Finding the biaxial strain in the (0001) plane that gives GaBAsN (P-6m2) a set phonon-limited electron mobility at 300 K normal to the strained plane

At which biaxial strain in the (0001) plane would the phonon-limited electron mobility at 300 K normal to the strained plane of GaBAsN (P-6m2) come to 251 cm²/(V s), within 2 cm²/(V s)? We answered this with r2SCAN+D3(BJ) runs in VASP. The mobility also draws on other calculations: HSE06 bands from VASP, and GGA electron–phonon couplings from Quantum ESPRESSO. Runs were possible only at -0.5, 0, +0.5 and +1 %.

The first run, at −0.5 %, gave 215 cm²/(V s). With the first run at one end of the range and its value too low, the remaining settings all lay on one side. We ran +0.5 % next and obtained 250 cm²/(V s). This was within the tolerance, and the search ended after two runs.